## Required strain along [001] under uniaxial stress for a target volume per atom in V6CoNi (Pm-3)

For V6CoNi (Pm-3), which strain along [001] under uniaxial stress gives a volume per atom of 12.30 Å³ within 0.01 Å³? Calculations with PBEsol in VASP answer this. Results can be obtained only for 0, +1, +2 and +3 %.

At 0 %, the first calculation gives 12.17 Å³. It is known that stretching a crystal usually gives it more volume. The value is too low, so +1 % is the next setting. It gives 12.23 Å³. By a straight line through the last two results, the target lies at about +2.2 %. Closest setting: +2 %. It gives 12.30 Å³. This falls within the tolerance, and the search is done.